Which of 8 crystals that contain antimony has a minimum direct gap of 1.19 eV, within 0.03 eV? To find out, we calculate the minimum direct gap with PBEsol+U in SIESTA 5.4.2, one candidate at a time. Before these calculations, the structures had been relaxed with another method, r2SCAN.

Here are the candidates with their mean atomic mass, which is known in advance.

```
candidate            mean atomic mass (u)
BaMnSbF (P4/nmm)                       83
MnPbSbF (P4/nmm)                      101
CuAgSb2O4 (Pmn2_1)                     60
CaMnSbF (P4/nmm)                       59
TaNbSb2O10 (Pm)                        48
CuAgSb2Se4 (Pmn2_1)                    91
CuAgSb2S4 (Pmn2_1)                     68
SrMnSbF (P4/nmm)                       71
```

For crystals that contain antimony, earlier results show that the mean atomic mass and the minimum direct gap mostly move in opposite directions, so that a higher mean atomic mass goes with a smaller minimum direct gap. We used this trend to pick the next candidate.

We start with TaNbSb2O10. Its minimum direct gap is 1.76 eV. That lies above the target, so we move to SrMnSbF, which has a higher mean atomic mass of 71 u. The calculation gives 1.17 eV. This is the crystal we were looking for, so the search ends here after two runs.